The hunt through crystals that contain niobium for a given formation energy

To find which of 12 crystals that contain niobium reaches a formation energy of -2.91 eV/atom, to within 0.10 eV/atom, the candidates go through r2SCAN calculations in the unnamed code one at a time.

We already have the mean atomic mass of each crystal, as listed here.

| candidate | structure | mean atomic mass (u) |
|---|---|---|
| TaNb3S8 | Cmmm | 60 |
| Nb2SnC | P6_3/mmc | 79 |
| Nb2SbC | P6_3/mmc | 80 |
| TaNb2WC4 | P4/mmm | 75 |
| TaNbIn2O8 | P2 | 53 |
| Ba2HfNbO6 | P4/mmm | 64 |
| TaNb2P3 | Cm | 77 |
| Zr2Ta3NbN6 | P-6m2 | 75 |
| Ta4NbMo3C6 | Pm | 84 |
| TiNbAlC | P-3m1 | 45 |
| BaMg3Nb2Al2O12 | I4mm | 32 |
| Hf5NbC3 | P31m | 113 |

Within crystals that contain niobium, earlier results link a higher mean atomic mass to a higher formation energy in most cases. That link steers the choice.

The search starts with TaNb3S8, whose formation energy turns out to be -1.08 eV/atom.

The result is too high. Aiming lower, we pick a candidate with a lower mean atomic mass, namely BaMg3Nb2Al2O12 with 32 u, and obtain -2.85 eV/atom.

That matches the target of -2.91 eV/atom within the tolerance, so the search ends with this crystal.